Calculations with PET-MAD-S 1.6 (UPET) were run on one candidate after the other to find which of 9 elemental crystals has an elastic constant C44 of 9.8 GPa, with a tolerance of 2.0 GPa. Earlier calculations provide the volume per atom of each candidate, as given in the table below.

| candidate | volume per atom (Å³) |
|---|---|
| Pt (fcc) | 15.415 |
| Li (bcc) | 21.364 |
| Pb (hcp) | 31.307 |
| Ge (P4_32_12) | 20.847 |
| Ag (P6_3/mmc) | 17.461 |
| Pd (bcc) | 15.050 |
| In (fcc) | 25.990 |
| Al (I4/mmm) | 15.928 |
| Na (hcp) | 37.817 |

For elemental crystals, earlier results indicate that the elastic constant C44 is mostly lower where the volume per atom is larger. This relation was used to choose candidates.

The search opens with Ge, whose elastic constant C44 comes out at 43.8 GPa. Too high. A crystal with a larger volume per atom is chosen, Pb (31.307 Å³), and gives 2.6 GPa. Since the value falls short, a candidate with a smaller volume per atom comes next. That is In (25.990 Å³), which gives 3.0 GPa. Below target. Next is Li, chosen for its smaller volume per atom (21.364 Å³), with the result 10.1 GPa. This matches 9.8 GPa within the tolerance, and the search ends with this crystal.